The task is to find the pressure at which the density of KLaHf2O6 (Fm-3m) reaches 7.850 g/cm³, within 0.020 g/cm³. We answer this with MACE-MPA-0 calculations in MACE 0.3.16. Runs are limited to 0, 3, 6, 9 and 12 GPa, and no other setting can be chosen.

A first run at 0 GPa yields 7.474 g/cm³. So far the result is too low, and pressure raises the density. The search therefore moves to 3 GPa, on the side that corrects this, and obtains 7.606 g/cm³. A straight line through the last two runs reaches the target at about 8.5 GPa. The nearest setting available is 9 GPa, which gives 7.852 g/cm³. With that, the target is reached within the tolerance and the workflow stops.